# The band gap of KTaO3 (cubic perovskite) as a function of shear strain ε_xy

Goal: a band gap of 2.10 eV for KTaO3 (cubic perovskite), within 0.01 eV, by choice of shear strain ε_xy. The runs are done with PBEsol in the unnamed code. The choice of settings is limited to 0, +0.33, +1, +1.67 and +2 %.

A first run at 0 % returns 2.14 eV.

The first result, taken at an end of the range, was too high. This leaves only one direction open. Running with +1 % gives 2.10 eV.

This falls within the tolerance. The search is complete after two runs.